### Which of the crystals that contain yttrium has the wanted net spin moment per atom

Out of 11 crystals that contain yttrium, we want the one with a net spin moment per atom of 1.324 μB, within 0.020 μB. Calculations use PBE in VASP 6.6.1 and treat one candidate at a time.

Previous calculations have already given the mean nearest-neighbour distance of all candidates, summarised below.

| candidate | structure | mean nearest-neighbour distance (Å) |
|---|---|---|
| YMnAs2 | P4/nmm | 2.65 |
| YCrO3 | Pnma | 2.05 |
| Ce2LuYO6 | Pm | 2.28 |
| GdYIn2O6 | Cm | 2.17 |
| PrY | R-3m | 3.58 |
| YTiAl2O6 | P4/mmm | 1.99 |
| LaYCr2O6 | R3 | 2.05 |
| CsYV2O6 | P4/mmm | 2.09 |
| NaYMn2O6 | P-6m2 | 2.04 |
| YCrO4 | I4_1/a | 1.83 |
| YTi2Al3O9 | Cmmm | 1.90 |

In earlier work on crystals that contain yttrium, crystals with a larger mean nearest-neighbour distance mostly had a larger net spin moment per atom. We rely on this trend, within crystals that contain yttrium, to pick the next candidate.

The first candidate is Ce2LuYO6, and its net spin moment per atom comes out as 0.200 μB.

As the value falls short of the target, the next candidate is chosen with a larger mean nearest-neighbour distance. This is PrY (3.58 Å), which yields 1.323 μB.

We have found the crystal we were looking for, after two runs.